The question for Cd3Br4F2 (I4/mmm) is at which share of Br replaced by Cl its mean nearest-neighbour distance reaches 2.45 Å, within 0.01 Å. We are answering it with PBE calculations in Quantum ESPRESSO 7.5. The available settings are 0, 25, 50, 75 and 100 %, and nothing in between can be run.

We started at 50 % and got 2.40 Å.

This falls short of the target, and a single run gives no direction, so we added a run at 100 %. The result is 2.36 Å.

That step went the wrong way, so we crossed to the other side, at 25 %. It gives 2.42 Å.

We are heading the right way and need to go further, so the next run is at 0 %. It comes out at 2.45 Å.

That result falls inside the tolerance, which completes the search.